Which of the crystals of space group Pmn2_1 that contain nitrogen has the lattice parameter c we want

Our task is to find, among 11 crystals of space group Pmn2_1 that contain nitrogen, a crystal with a lattice parameter c of 4.530 Å, within 0.060 Å. Each candidate gets its own r2SCAN calculation in VASP. The table gives the mean atomic mass of each candidate, which we know from the start:

| candidate | mean atomic mass (u) |
|---|---|
| In2AsN | 80 |
| InAlN2 | 42 |
| SiCN2 | 17 |
| HfTi3N2 | 58 |
| In2SbN | 91 |
| ScInN2 | 47 |
| HfTaN | 124 |
| TaNb2N3 | 68 |
| NbHN | 36 |
| B2PN | 17 |
| AlBN2 | 16 |

If we look at earlier results for crystals of space group Pmn2_1 that contain nitrogen, a higher mean atomic mass mostly comes with a larger lattice parameter c. We choose the next candidate with that in mind.

1. We begin with SiCN2 and get 6.122 Å.
2. The result is above the target, so we go for a lower mean atomic mass. With AlBN2, at 16 u, we get 4.518 Å.

Here we find it: this is the crystal we are after.